How to pick, from crystals of space group Pmn2_1, a crystal with a given shear modulus

The task is to pick out, from 13 crystals of space group Pmn2_1, one that has a shear modulus of 48.73 GPa within 4.00 GPa. We calculate the shear modulus for a single candidate at a time with PET-OMat-S, run in UPET.

Earlier calculations have already provided the mean nearest-neighbour distance for every candidate, as shown in the table below.

```
candidate   mean nearest-neighbour distance (Å)
VNiSiGe                                    2.44
TiPdSi2                                    2.56
CoCuSn2                                    2.61
FeCoB2                                     1.96
FeMoAs2                                    2.45
GaBPN                                      1.78
Fe4Co2SiGe                                 2.43
RuSbAs                                     2.54
MgCuO2                                     1.96
W3MoN4                                     2.19
MgNi2AgGe2                                 2.51
TiMnSi2                                    2.43
GaIn2Sb2As                                 2.66
```

For crystals of space group Pmn2_1, earlier results suggest that a larger mean nearest-neighbour distance usually goes together with a lower shear modulus. This gives us a useful hint about which candidate to try next.

1. To get started, we calculate Fe4Co2SiGe and obtain 91.64 GPa.
2. This is too high, so we next try a crystal with a larger mean nearest-neighbour distance: GaIn2Sb2As, whose mean nearest-neighbour distance is 2.66 Å. It gives 23.05 GPa.
3. Estimate by straight line: mean nearest-neighbour distance ≈ 2.57 Å. Next TiPdSi2 (2.56 Å): 50.02 GPa.

Since this result falls within the tolerance, we have found the crystal that matches 48.73 GPa, after three runs.